The aim was to find the strain along [111] under uniaxial stress for which the volume per atom of Mo (bcc) equals 15.992 Å³ within 0.008 Å³. All runs used spline MEAM in LAMMPS 22 Jul 2025. Calculations are available only at the following settings: 0, +1, +2 and +3 %.

The first setting, 0 %, gives a value of 15.889 Å³.

Because stretching a crystal usually gives it more volume, a value that is too low indicates on which side the target lies. The next run was therefore made at +1 % and yielded 15.944 Å³.

Drawing a straight line through the two most recent runs gives an estimate of about +1.9 %. The nearest setting available is +2 %, which yields 15.997 Å³.

This agrees with the target of 15.992 Å³ within the tolerance, and the search ends after three runs.

For reference, all calculations are collected below in the sequence in which they were carried out.

```
strain (%)  volume per atom (Å³)
0                         15.889
1                         15.944
2                         15.997
```